Uniaxial strain along z required for a target volume per atom in SrCl2 (fluorite)

To find at which uniaxial strain along z the volume per atom of SrCl2 (fluorite) comes to 28.01 Å³, within 0.03 Å³, we ran calculations with PBEsol in the unnamed code. Only the settings 0, +1.5, +2 and +2.5 % can be used for the calculations.

The search begins at 0 %. The result is 27.47 Å³. So far the result is too low. It is known that stretching a crystal usually gives it more volume, and this points to +2 % as the next setting. That run gives 28.02 Å³. That is within the accepted range of the target, so the search finishes here. If one interpolates between the runs, the 28.01 Å³ mark would be hit at roughly +1.964 %.